The goal is a minimum direct gap of 4.547 eV for BN (Fmm2), within 0.006 eV. The setting varied is the strain along [001] under uniaxial stress. Calculations use rev-vdW-DF2 in VASP 6.6.1. The available settings are limited to -3, -2, -1 and 0 %.

A first calculation is made at 0 %. It returns 4.497 eV. With -2 %, the second run gives 4.558 eV. It is chosen because the first run, made at the end of the range, gave a value that is too low. Only one side of the range was left to search. The results at -2 % and 0 % bracket the target. The next run therefore uses -1 %, which lies between them. It gives 4.528 eV. No available setting meets the tolerance. The neighbouring settings -2 % and -1 % give results on either side of 4.547 eV. Of the two, -2 % comes closest, with 4.558 eV. Linear interpolation places the target near -1.6 %.